To settle which pressure yields a mean nearest-neighbour distance of 2.2133 Å for ZrTiN2 (P4/mmm), within 0.0008 Å, a series of PBE calculations was run in Quantum ESPRESSO. Because runs can only be performed at 0, 1.5, 3 and 6 GPa, the question comes down to choosing among these settings.

To begin with, a run at 0 GPa gives 2.2179 Å.

It is known that pressure usually brings the atoms closer together. Since the value found so far is too high, the search shifts accordingly to 1.5 GPa, where the result is 2.2137 Å.

The result sits close enough to the target to count as a hit, and the search finishes after two runs.